Selecting among crystals of space group Pm-3m by mean nearest-neighbour distance

The aim is to find, among 8 crystals of space group Pm-3m, one whose mean nearest-neighbour distance equals 2.413 Å within 0.030 Å. Candidates are calculated one at a time with r2SCAN+D3(BJ), using VASP. The mean atomic mass, known beforehand for all candidates, is given in the table below.

| candidate | mean atomic mass (u) |
|---|---|
| Al3InN4 | 31.47 |
| P | 30.97 |
| Ba4Te3S | 120.52 |
| S | 32.06 |
| Se | 78.97 |
| Bi | 208.98 |
| CsK3H4 | 31.78 |
| Sn | 118.71 |

Earlier results for crystals of space group Pm-3m link a higher mean atomic mass to a larger mean nearest-neighbour distance in most cases, and the candidates are chosen accordingly.

As the first candidate, S has a mean nearest-neighbour distance of 2.554 Å.

Since the result exceeds the target, the next candidate has a lower mean atomic mass. This is P (30.97 u), which gives 2.416 Å.

It is the crystal that was looked for, and the search ends here.